# BaSnO3 (cubic perovskite): setting the volume per atom by changing the biaxial strain in the (111) plane

At which biaxial strain in the (111) plane does the volume per atom of BaSnO3 (cubic perovskite) reach 14.33 Å³, within 0.04 Å³? Calculations with rigid-ion Morse in LAMMPS answer this. Only the values -1.5, 0, +1.5 and +3 % can be sampled in the calculations.

At 0 %, the first run gives 14.04 Å³. The value so far is too low. We know that stretching a crystal usually gives it more volume. The next run therefore used +1.5 %. It gave 14.33 Å³. The value is within the tolerance. No further runs are needed. The search took two runs.